The task is to identify, among 12 crystals that contain germanium, one with a formation energy of −2.453 eV/atom within 0.100 eV/atom. Calculations with revTPSS in VASP are carried out for one candidate at a time. For each candidate, the volume per atom has been determined in earlier calculations. These values are as follows.

| candidate | structure | volume per atom (Å³) |
|---|---|---|
| TiGe4SnO12 | C2 | 13.29 |
| Ge8Sn3C | Pm | 23.65 |
| SrCuAuGe2 | I-4m2 | 19.18 |
| Co4Si3Ge | R3 | 10.86 |
| SiGe4 | I-4m2 | 22.52 |
| Fe2CoGe | F-43m | 11.22 |
| SiGe4Sn5 | Cm | 28.37 |
| Si3Ge4C | Pm | 18.73 |
| ZrHfTi2Si4Ge4 | C222 | 15.72 |
| Ti3VSi4Ge4 | Imm2 | 14.44 |
| HfGeO4 | P-42_1m | 11.11 |
| Hf2SiGeO8 | Imm2 | 10.70 |

Earlier results for crystals that contain germanium show that those with a larger volume per atom mostly have a higher formation energy, and this guides the choice of candidates.

The first candidate is SiGe4Sn5, whose formation energy comes out as 0.059 eV/atom. Because the result is too high, a candidate with a smaller volume per atom followed, namely Ti3VSi4Ge4 with 14.44 Å³. The calculated value is −0.436 eV/atom. The result lies above the target. Accordingly, Hf2SiGeO8 was selected, whose volume per atom of 10.70 Å³ is smaller. Its calculation yielded −2.738 eV/atom. Joining the last two results by a straight line gives a volume per atom of about 11.16 Å³ for the target. Among those left, HfGeO4 (11.11 Å³) is nearest, and its result was −2.523 eV/atom. The result matches the target of −2.453 eV/atom, so this is the crystal that was looked for.